For 9 titanium-doped crystals, the maximum gap near the Fermi level is calculated successively with PBEsol in VASP until one is found with a value of 1.548 eV, within 0.100 eV. The distances to the site's neighbours of the candidates are known from previous calculations and are given below.

| candidate | crystal structure | defect | mean distance to neighbours (Å) |
|---|---|---|---|
| BiSbTe3 | – | Ti-doped, sheet, cell of 20 atoms | 2.824 |
| SiGeO4 | Cmmm | Ti-doped, cell of 24 atoms | 1.923 |
| LuVS4 | I4_1/amd | Ti-doped, cell of 36 atoms | 2.209 |
| ScAlIn2O6 | R3 | Ti-doped, cell of 40 atoms | 2.019 |
| La2ScAlO6 | R-3 | Ti-doped, cell of 40 atoms | 2.009 |
| ZrHfO4 | Cmmm | Ti-doped, cell of 24 atoms | 1.989 |
| LiTaO3 | R3c | Ti-doped, cell of 40 atoms | 1.969 |
| MgScSe2I | I-4m2 | Ti-doped, cell of 25 atoms | 2.446 |
| Zr3HfO8 | I-42m | Ti-doped, cell of 24 atoms | 1.880 |

Prior results for titanium-doped crystals suggest that the maximum gap near the Fermi level is mostly smaller where the distance to the site's neighbours is larger, and the search makes use of this relation.

For Ti-doped ZrHfO4, the first candidate, the maximum gap near the Fermi level is found to be 2.763 eV.

Because this value is above the target, the next calculation concerns Ti-doped LuVS4, whose distance to the site's neighbours is larger, at 2.209 Å. It returns 0.602 eV.

According to a straight line through the two most recent results, the target corresponds to a distance to the site's neighbours of about 2.113 Å. The candidate closest to this value is Ti-doped ScAlIn2O6, with 2.019 Å, and it produces 2.724 eV.

Taken together with the guiding rule, the results place the distance to the site's neighbours of the desired crystal between 2.019 Å and 2.209 Å, in keeping with the target of 1.548 eV. No candidate yet to be examined has a distance to the site's neighbours in this range, and the search therefore concluded without a result. Of the crystals computed, Ti-doped LuVS4 came closest, with 0.602 eV.